Sought: the strain along [100] under uniaxial stress that gives Li2ScTa (Pmm2) a volume per atom of 17.73 Å³, within 0.01 Å³. All runs were made with LDA in VASP. No settings other than -0.75, 0, +0.75 and +1.5 % were considered in the calculations.

A first run is made at +1.5 %. It gives 17.89 Å³. The next run used 0 %, which gave 17.79 Å³. This setting was chosen on the side indicated by physics, since stretching a crystal usually gives it more volume and the preceding value was too high. The target is estimated at about −0.90 % by a straight line through the two latest runs. The nearest setting that can be used is −0.75 %, and it gives 17.73 Å³. This value lies within the tolerance, so the search was concluded after three runs.